This workflow looks for the strain along [010] under uniaxial stress that brings the transverse strain of ZrTi2PdSi4 (Pm) to -0.6 %, with a tolerance of 0.1 %. The calculations use PBEsol in VASP 6.6.1. Runs are available only at the following settings: -3, -1.5, +1.5 and +3 %.

The starting point is -3 %, and the result there is 1.3 %.

The current result is too high. Since a crystal that is stretched in one direction usually shrinks across it, the next setting is chosen on the side that corrects this, which is +1.5 %. It gives -0.6 %.

The search is complete after two runs, because this value is within the tolerance.